A work function of 4.76 eV, within 0.06 eV, is sought among 14 films with (111) faces. Candidates are calculated one after another with PBE in VASP.

Earlier calculations give the mean nearest-neighbour distance of each candidate. The table below lists them.

```
candidate       crystal structure                     film  mean nearest-neighbour distance (Å)
ZrIr3(111)             Cu3Au type                    4.6 Å                                 2.69
Co2Rh3(111)                     –  11 Å, Co at the surface                                 2.56
ZnAl3(111)             Cu3Au type                   13.9 Å                                 2.83
Co5Ni2(111)                     –  14 Å, Ni at the surface                                 2.47
LaBi3(111)             Cu3Au type                    8.7 Å                                 3.41
Cs2TaCl6(111)               Fm-3m                    6.1 Å                                 2.69
CoSi2(111)               fluorite                    9.3 Å                                 2.31
Co3Ag(111)             Cu3Au type                    6.4 Å                                 2.47
Ag3Au(111)                      –  10 Å, Ag at the surface                                 2.91
Li3In2Ag3(111)                  –  10 Å, Li at the surface                                 2.86
In2Cd3Ag3(111)                  –  10 Å, Cd at the surface                                 2.99
Ru(111)                       fcc                    4.4 Å                                 2.54
Al3Sn2(111)                     –  12 Å, Sn at the surface                                 2.86
NbRu3(111)             Cu3Au type                   11.2 Å                                 2.67
```

For films with (111) faces, earlier results link a larger mean nearest-neighbour distance with a smaller work function in most cases. The choice of the next candidate followed this rule.

First, Co5Ni2(111) is tried. It gives a work function of 4.85 eV. The result is too high. The next crystal, Ru(111), has a larger mean nearest-neighbour distance of 2.54 Å. It yields 5.02 eV. Contrary to the rule of thumb, Ru(111) gives a result further from the target. The mean nearest-neighbour distance does not account for everything. The search continues. To bring the result down, I turned to ZrIr3(111), which has a larger mean nearest-neighbour distance of 2.69 Å. Its result is 4.38 eV. By a linear estimate, the target lies at a mean nearest-neighbour distance of about 2.60 Å. The nearest candidate left is Co2Rh3(111) (2.56 Å). It gives 4.74 eV. This crystal is therefore the one sought.